Which biaxial strain in the (010) plane brings the minimum direct gap of HfCd4SnO8 (P2/m) to 0.64 eV within 0.01 eV? PBEsol runs in CP2K 2026.2 decide it. All structures had been relaxed with PBE before these calculations. Only -1, -0.5, 0, +0.5 and +1 % are available as settings.

At 0 % the result is 0.72 eV.

Above target, direction unknown. Second run at -1 %: 0.79 eV.

A straight line through the last two results points to about +1.14 %. +1 % is the nearest setting and gives 0.64 eV.

This meets the target: +1 %, with 0.64 eV, after three runs.